Using r2SCAN+D3(BJ) in the unnamed code, we search for the pressure at which the volume per atom of HfPtTe4 (P2/m) equals 28.474 Å³, give or take 0.200 Å³. Calculations are available only at 0, 1, 2 and 4 GPa, so the answer has to be one of these settings.

At 4 GPa, the starting point, the result is 26.083 Å³. Because pressure lowers the volume per atom and the current value is too low, the search moves to 2 GPa. The result there is 27.250 Å³.

Fitting a straight line to the last two runs puts the target at about -0.1 GPa. We take 0 GPa, as close as we can get, and find 28.989 Å³. A linear estimate based on the last two results gives about 0.6 GPa. The closest setting available is 1 GPa, and there the result is 27.999 Å³. So the search ends without a match. Between 0 GPa and 1 GPa the result passes through 28.474 Å³, but neither setting lands within the tolerance. The nearer is 1 GPa (27.999 Å³). Interpolating linearly, the target would be met at about 0.5 GPa.